This section determines, by r2SCAN+D3(BJ) calculations in VASP 6.6.1, the share of Ta replaced by Nb for which the lattice parameter c of TaSe2 (P6_3/mmc) is 12.886 Å, within 0.004 Å. Results may be obtained at 0, 25, 75 and 100 %, but not at intermediate or other settings.

Starting at 25 %, the calculation gives 12.950 Å. This value is too high, and a single run does not show which way to go. A second run is therefore made at 0 %, giving 12.966 Å. Since the last step went in the wrong direction, the setting is moved to the other side, to 75 %, giving 12.909 Å. Since the last step moved toward the target without reaching it, the setting is taken further, to 100 %, giving 12.886 Å. This satisfies the tolerance. In total the search comprised four runs.